The task is to find which of 13 films that contain zirconium has an electron affinity of 4.102 eV, to within 0.100 eV. Calculations with PBE in GPAW give the electron affinity of one candidate at a time. All calculations start from structures that PBEsol had already relaxed.

For each candidate, earlier calculations already provide the band gap. The following table summarises these values.

\begin{tabular}{lrrr}
\hline
candidate & crystal structure & film & band gap (eV) \\
\hline
Zr3Ge2O10(001) & – & 8 Å, Ge at the surface & 2.52 \\
ZrTiO4(110) & Pmc2\_1 & 3.6 Å & 3.64 \\
ZrHfO4(110) & I4\_1/a & 7.1 Å & 3.55 \\
Zr3Hf2O10(001) & – & 8 Å, Hf at the surface & 3.05 \\
ZrSiO4(100) & I-4m2 & 5.6 Å & 3.23 \\
Zr4As4C(100) & I4/mmm & 9.3 Å & 0.23 \\
ZrS2(010) & P2\_1/c & 9.5 Å & 0.79 \\
ZrSe2(100) & Pca2\_1 & 13.3 Å & 0.81 \\
ZrHf2O6(010) & – & 8 Å, Zr at the surface & 1.92 \\
ZrHfSe4(100) & I-4m2 & 10.5 Å & 0.52 \\
Zr4HfO10(101) & I4/m & 8.5 Å & 3.80 \\
ZrSi3O8(010) & Cmmm & 9.5 Å & 2.06 \\
ZrTiS4(010) & P2\_1/m & 5.5 Å & 0.51 \\
\hline
\end{tabular}

The search draws on a trend among films that contain zirconium: in earlier results, those with a larger band gap mostly show a smaller electron affinity. The first candidate is ZrTiO4(110), and its electron affinity is 3.626 eV. The result falls short of the target. We turn to a crystal with a smaller band gap, Zr3Hf2O10(001) with 3.05 eV, and obtain 2.276 eV. Contrary to the rule of thumb, Zr3Hf2O10(001) takes the result further from the target. The band gap evidently does not decide everything, and we continue. Since the value is too low, the search moves to ZrSe2(100), whose band gap is smaller at 0.81 eV. Its result is 3.252 eV. Since the value is too low, the search moves to Zr4As4C(100), whose band gap is smaller at 0.23 eV. Its result is 4.172 eV. The search therefore ends with this crystal, after four runs.